# Target volume per atom of VW2MoS8 (Pmm2) and the corresponding biaxial strain in the (010) plane

For VW2MoS8 (Pmm2), the biaxial strain in the (010) plane that brings the volume per atom to 16.749 Å³ within 0.040 Å³ was sought through calculations with LDA in SIESTA. No settings other than -1.5, -0.75, 0, +0.75 and +1.5 % can be used in the calculations.

The first run, at 0 %, gave 16.614 Å³.

The result up to this point was too low. This, together with the fact that stretching a crystal usually gives it more volume, led to +0.75 % being calculated next, and 16.826 Å³ was obtained. The search was concluded without success. Neighbouring settings 0 % and +0.75 % give results on either side of 16.749 Å³, but outside the tolerance. A linear estimate puts the target at roughly +0.48 %, while the best available result is 16.826 Å³, for +0.75 %.